Our target is a volume per atom of 22.877 Å³ for Y3InN4 (Pm-3m), within 0.400 Å³, and the setting to vary is the share of N replaced by P. Each run is an r2SCAN calculation in VASP. Any answer has to come from a short list, since runs are available at 0, 25, 50, 75 and 100 % and nowhere in between.

The first run, at 0 %, gives 14.266 Å³.
The search began at an extreme setting, and the result came out too low. That leaves settings on one side only. Trying 50 % next gives 18.701 Å³.
Drawing a straight line through the two most recent results puts the target near 97 %. We run at 100 %, the closest setting on offer, and get 22.717 Å³.
That is within the tolerance, so the search stops here.